Which of these 12 crystals that contain cadmium reaches a band gap of 1.212 eV, to within 0.040 eV? Candidates were calculated one by one, PBEsol in ABINIT 10.8.3. The input structures are PBE-relaxed. The mean atomic mass of each candidate is already known:

<table>
<tr><th>candidate</th><th>structure</th><th>mean atomic mass (u)</th></tr>
<tr><td>Zn5CdTe6</td><td>P3m1</td><td>100.4</td></tr>
<tr><td>Cd2HgSeS2</td><td>P3m1</td><td>94.8</td></tr>
<tr><td>Zn2Cd2TeSe3</td><td>Fmm2</td><td>90.0</td></tr>
<tr><td>CdHg2S3</td><td>P3m1</td><td>101.6</td></tr>
<tr><td>CdZnS2</td><td>P-4m2</td><td>60.5</td></tr>
<tr><td>HgCdTe2</td><td>P-4m2</td><td>142.1</td></tr>
<tr><td>MgZnCd6Se5S3</td><td>Cm</td><td>78.4</td></tr>
<tr><td>Mg2Cd6Se5S3</td><td>Cm</td><td>75.9</td></tr>
<tr><td>TiTl2CdTe4</td><td>I-42m</td><td>134.9</td></tr>
<tr><td>ZnCd2SeS2</td><td>P3m1</td><td>72.2</td></tr>
<tr><td>CdHg2Te3</td><td>P3m1</td><td>149.4</td></tr>
<tr><td>CdS</td><td>wurtzite</td><td>72.2</td></tr>
</table>

In crystals that contain cadmium, the mean atomic mass and band gap have mostly moved in opposite directions in earlier results: a higher mean atomic mass, a smaller band gap. That is used to pick the next candidate.

First candidate: CdHg2S3, with a band gap of 0.000 eV.

That is below target. Next is CdZnS2, with a lower mean atomic mass of 60.5 u. Result: 1.209 eV.

That is close enough to 1.212 eV to be within the tolerance, so this crystal is the one sought.